Here the question is which of 11 crystals of space group Pm gives a formation energy of -2.3575 eV/atom. A deviation of 0.0800 eV/atom is allowed. The formation energy is calculated candidate by candidate, using r2SCAN+D3(BJ)-ATM in the unnamed plane-wave code.

No calculation is needed for the mean atomic mass. It is known for every candidate, as listed.

```
candidate,mean atomic mass (u)
Si2GeSnO8,31
As2SeSBrCl,63
Sn4Se7S,88
GaIn3Sb2AsP,95
Zr4S5O3,48
TiSnSe2S2,65
Al3GaSb2AsP,63
WSeS,98
Cd2Bi2BrClO4,82
HfSi2GeO8,36
ZrHfSn2S8,64
```

For crystals of space group Pm, earlier results link two properties. When the mean atomic mass is higher, the formation energy is mostly higher. The search follows this trend. Start with HfSi2GeO8. The calculation gives -2.7446 eV/atom. That is too low. So the next crystal should have a higher mean atomic mass. The choice is Zr4S5O3, with a mean atomic mass of 48 u. It gives -2.3918 eV/atom. The value lies within the tolerance. The crystal we wanted has been found.